### The pressure at which Sn (I4_1/amd) reaches a target maximum zone-centre phonon frequency without LO shift

I looked for the pressure at which the maximum zone-centre phonon frequency without LO shift of Sn (I4_1/amd) reaches 147.42 cm⁻¹, within 1.00 cm⁻¹, by calculating it with r2SCAN in VASP. Only 0, 1.5, 3 and 4.5 GPa can be used as settings.

I started at 0 GPa, which gives 126.58 cm⁻¹. The value from the first run, taken at an end of the range, was too low. The settings left to try all lie on the same side of it. Of these, 1.5 GPa is next, with a result of 134.43 cm⁻¹. A linear estimate from the last two points gives about 4.0 GPa, so I chose the nearest available setting, 4.5 GPa. This yields 147.15 cm⁻¹. This is within the tolerance of the target, so I stopped the search here.